Task: find the share of Te replaced by Se at which FeTe2 (Pnnm) has a mean nearest-neighbour distance of 2.362 Å (tolerance 0.010 Å). Method: LDA, in CP2K 2026.2. The admissible settings are 0, 25, 50, 75 and 100 %, and no others.

At 100 %, the first run gives 2.319 Å. The starting setting was at one end of the range, and it fell short. Hence only settings on the opposite side are left, and 50 % is tried next, giving 2.406 Å. By a straight line through the last two points, the target lies at about 75 %. Next run at 75 %, the nearest possible setting, gives 2.356 Å. This is within the tolerance, and the search ends.